For Ni2P (P-62m), we look for the strain along [0001] under uniaxial stress that brings the volume per atom to 10.84 Å³, within 0.01 Å³. The runs are done with r2SCAN in VASP 6.6.1. Runs can only be done at -3.6, -2.4, -1.2 and 0 %. Nothing in between is available.

The first run, at -3.6 %, gives 10.76 Å³.

We know that stretching a crystal usually gives it more volume. With the value so far too low, the next setting to try is -2.4 %. It gives 10.80 Å³.

A straight line through the last two runs reaches the target at about -1.2 %. The nearest available setting is -1.2 %, which gives 10.84 Å³.

The target of 10.84 Å³ is met within the tolerance, and the search finishes after three runs.